Which biaxial strain in the (100) plane puts the density of GeSnO4 (P2/c) at 6.930 g/cm³, allowing 0.020 g/cm³ either way? Runs with PBEsol in the unnamed code provide the answer. The calculations could be run only at -3.6, -2.4, -1.2 and 0 %.

We start at 0 %. The result is 6.715 g/cm³. The value stands too low at this point. Because stretching a crystal usually lowers its density, the right move is clear. The search goes to −1.2 %. There it finds 6.798 g/cm³. A straight line through the last two runs reaches the target at about −3.1 %. The nearest available setting is −3.6 %, which gives 6.979 g/cm³. Following a straight line through the last two points leads to about −3.0 %. The nearest setting on offer is −2.4 %, and it yields 6.886 g/cm³. The search ends without a match. Settings −3.6 % and −2.4 % are neighbours, and the target of 6.930 g/cm³ lies between their results. Neither result is within the tolerance, though. The closer of the two is −2.4 %, at 6.886 g/cm³. A straight line between them would reach the target at about −3.0 %.